One candidate at a time, PET-OMat-S+D3(BJ) calculations in UPET 0.3.1 give the volume per atom of 11 crystals that contain gallium, with the aim of reaching 21.6 Å³ within 0.6 Å³.

The following table lists the candidates and their mean atomic masses, which are already known.

| candidate | mean atomic mass (u) |
|---|---|
| Ga4Se3S (Cm) | 68.48 |
| Ga2BiAs (P-4m2) | 105.84 |
| GaIn3Se4 (Pm) | 91.26 |
| GaInO3 (Cm) | 46.51 |
| GaInAs2 (R3m) | 83.60 |
| GaIn3N4 (P6_3mc) | 58.78 |
| AlGa2SbAs2 (P1) | 73.01 |
| Ga2TeSe (P-3m1) | 86.50 |
| AlGa2P2N (Cm) | 40.40 |
| Ga2In3Sb2As3 (R3m) | 95.22 |
| Ga3In3Te4Se2 (Cm) | 101.83 |

Since earlier results for crystals that contain gallium show a higher mean atomic mass mostly going with a larger volume per atom, the mean atomic mass is used to guide the choice. The search starts with GaIn3Se4, which gives a volume per atom of 28.0 Å³. The result is too high. Turning to a lower mean atomic mass, the next candidate is Ga4Se3S (68.48 u), which gives 23.7 Å³. The last two results, joined by a straight line, point to a mean atomic mass of about 57.35 u. Running GaIn3N4 (58.78 u), the nearest remaining, gives 14.6 Å³. The search stops without a match. Based on the values obtained so far, a suitable crystal would need a mean atomic mass from 58.78 u to 68.48 u, and no remaining candidate has one in that range. Of the crystals computed, Ga4Se3S came nearest, with 23.7 Å³.